The task is to find, among 12 crystals of space group P4/mmm, a crystal with a mean nearest-neighbour distance of 2.57 Å give or take 0.02 Å. We work through the candidates one by one, using PET-OMat-S in UPET.

The following table gives the known mean atomic mass for every candidate.

```
candidate,mean atomic mass (u)
YCd4PO4,63
FeCuPt2,127
FeNi3Pt2,104
Al2CoIr,76
Al4PdIr,68
MgCdS2,50
TiSnPb2O6,68
Ti2CN,30
CuIr,128
Zn2NiHg,98
CoNi3Si8,38
CoPd,83
```

Earlier results for crystals of space group P4/mmm show that those with a higher mean atomic mass mostly have a larger mean nearest-neighbour distance as well. We use this to guide the choice among the candidates.

1. The first candidate is Zn2NiHg, and its mean nearest-neighbour distance comes out at 2.60 Å.
2. The result is above the target. We therefore move to a lower mean atomic mass and try CoPd (83 u), which gives 2.66 Å.
3. Here the rule of thumb did not hold, since CoPd moved the result away from the target. The mean atomic mass is only part of the picture, and the search continues. We are too high, which points to a crystal with a lower mean atomic mass. With 68 u, Al4PdIr fits, and it gives 2.57 Å.

So this crystal is the one we were searching for, and we can stop here.